Biaxial strain in the (001) plane and the band gap of ZrTiO4 (I-4m2)

This search looked for the biaxial strain in the (001) plane that brought the band gap of ZrTiO4 (I-4m2) to 2.557 eV, within 0.020 eV, using PBEsol calculations in VASP. The calculations could be set up only at the following settings: -3, -2, -1 and 0 %.

At 0 %, the first result was 2.227 eV. Because the first run had already used an extreme setting and its value was too low, the search could only move in one direction. The next run used -2 %, which gave 2.428 eV. A linear estimate from the last two runs put the target at about -3.3 %, so the next run was at -3 %, the closest setting available. It gave 2.543 eV. This met the target within the tolerance. In all, three runs were made.